The biaxial strain in the (001) plane is varied until the strain normal to the plane of SiGe (zinc blende) lies within 0.070 % of -0.462 %. The strain normal to the plane is obtained with PET-OMat-S in UPET 0.3.1. Only the settings -1, -0.5, +0.5 and +1 % are available for calculation.

The search starts at -1 %, which gives 0.660 %. The last result was too high. The relevant physical fact is that a crystal that is stretched in a plane usually gets thinner across it. Accordingly, -0.5 % was chosen next. This run gave 0.304 %. A linear estimate gives about +0.58 %. The nearest setting that can be used is +0.5 %. It gives -0.436 %. The target is met within the tolerance. The search ends with this run.